Searching crystals that contain indium for a target formation energy

Which of 10 crystals that contain indium has a formation energy of −0.10 eV/atom, within 0.02 eV/atom? The formation energy is calculated for one candidate at a time. The calculations use LDA in GPAW.

The mean atomic mass is already available for all candidates. The table gives it.

\begin{tabular}{lr}
\hline
candidate & mean atomic mass (u) \\
\hline
In2S3 (R-3c) & 65 \\
InAgO2 (R-3m) & 64 \\
GaInSb2 (Pmn2\_1) & 107 \\
AlGa2InAs4 (Cm) & 73 \\
GaInAg2Te4 (Ama2) & 114 \\
Ti6InPb (P-6m2) & 76 \\
TiInCu2 (Heusler) & 72 \\
AlInAsP (R3m) & 62 \\
In3Sb2As (I-4m2) & 110 \\
In2Au2Se3S (C2) & 112 \\
\hline
\end{tabular}

For crystals that contain indium, earlier results link two properties. When the mean atomic mass is higher, the formation energy is mostly higher. The search follows this trend.

The first calculation is for AlInAsP. It gives a formation energy of −0.34 eV/atom. The value is too low. The next crystal, Ti6InPb, has a higher mean atomic mass: 76 u. It gives −0.19 eV/atom. The result is below the target. A crystal with a higher mean atomic mass is needed. GaInSb2 has a mean atomic mass of 107 u, and it gives −0.09 eV/atom. This crystal meets the target of −0.10 eV/atom. The search is complete.